# Finding a wanted volume per atom among crystals of space group R3m

We search 12 crystals of space group R3m for a volume per atom of 19.8 Å³, within 0.5 Å³. Each candidate is calculated in turn with PBEsol in VASP.

The candidates and their known mean atomic mass are listed here.

\begin{tabular}{lr}
\hline
candidate & mean atomic mass (u) \\
\hline
Ga5SbP2N2 & 56.0 \\
Ga5Sb2P3 & 68.5 \\
TiWCN & 64.4 \\
Si5GeC4 & 26.1 \\
AgAsSeS & 73.5 \\
Si4SnC5 & 29.1 \\
NaBiSeS & 85.8 \\
Zn4SnTe4Se & 97.0 \\
GaB3SbAs3 & 56.1 \\
KBrO3 & 33.4 \\
Ge4SnS5 & 57.0 \\
ZrRuPb2O6 & 70.3 \\
\hline
\end{tabular}

For crystals of space group R3m, a higher mean atomic mass mostly goes with a larger volume per atom. The choice of candidate follows this. First candidate: Ga5SbP2N2. Result: 17.9 Å³. Too low. Next is TiWCN, whose mean atomic mass is higher at 64.4 u. The result is 9.9 Å³. The result for TiWCN moved away from the target, against the rule of thumb. The mean atomic mass is not all that counts. The search continues. To bring the value up, a crystal with a higher mean atomic mass is chosen. This is NaBiSeS (85.8 u), which gives 24.9 Å³. A straight line through the last two results puts the target at a mean atomic mass of about 78.5 u. Of those left, AgAsSeS is nearest, with 73.5 u. It gives 19.4 Å³. This meets the target of 19.8 Å³. The search ends here.